Finding the biaxial strain in the (001) plane that gives BaSrZr2O6 (P4/mmm) a target band gap

We search for the biaxial strain in the (001) plane that brings the band gap of BaSrZr2O6 (P4/mmm) to 3.103 eV within 0.020 eV, using PBEsol in VASP 6.6.1. Runs are available at 0, +1, +2 and +3 % and at no other setting.

The first run, at 0 %, gives 3.218 eV.

The opening run at the edge of the range returns a value above the target. That leaves settings on one side only, and +2 % comes next, with a result of 3.062 eV.

Because 0 % and +2 % give values on either side of the target, we calculate at +1 %, between them. It gives 3.139 eV.

Between +1 % and +2 %, two adjacent settings, the result passes through 3.103 eV. Neither setting comes within the tolerance, and the search ends here. +1 % lies closest with 3.139 eV. A straight line through both results meets the target at about +1.5 %.